At what strain along [001] under uniaxial stress does the density of Ta3SiC4 (P-43m) equal 9.725 g/cm³ to within 0.004 g/cm³? This is determined by r2SCAN calculations in VASP 6.6.1. Runs can be performed at 0, +1, +2 and +3 %, and at no other setting.

The first run, at 0 %, gives 9.749 g/cm³. The current result is too high, and stretching a crystal usually lowers its density. The search therefore moves to +2 %. Result: 9.696 g/cm³.

From the last two runs a linear estimate gives about +0.9 %, so the next run is at +1 %, the nearest setting to it. It returns 9.723 g/cm³. At +1 %, with 9.723 g/cm³, the target of 9.725 g/cm³ is met after three runs.

All runs described above are listed below in the order in which they were made.

```json
[
  {"strain (%)": 0, "density (g/cm³)": 9.749},
  {"strain (%)": 2, "density (g/cm³)": 9.696},
  {"strain (%)": 1, "density (g/cm³)": 9.723}
]
```